## Pressure and the mean nearest-neighbour distance of InN (wurtzite)

At which pressure does the mean nearest-neighbour distance of InN (wurtzite) come to 2.121 Å, within 0.001 Å? The question is addressed by calculations with LDA, carried out in SIESTA. Because the runs were restricted to 0, 1.5, 3 and 6 GPa, intermediate settings are not considered here.

Starting at 0 GPa, the calculation returns 2.149 Å. It is known that pressure usually brings the atoms closer together. With the current value too high, the search therefore continues at 3 GPa, where the result is 2.134 Å. According to a linear estimate from the last two runs, the target lies at about 5.6 GPa. A run at the nearest available setting, 6 GPa, gives 2.120 Å. The result is close enough to the target value of 2.121 Å, so the search ends after three runs.

All calculations made in the course of the search appear in the following table, in chronological order.

```
pressure (GPa)  mean nearest-neighbour distance (Å)
0                                             2.149
3                                             2.134
6                                             2.120
```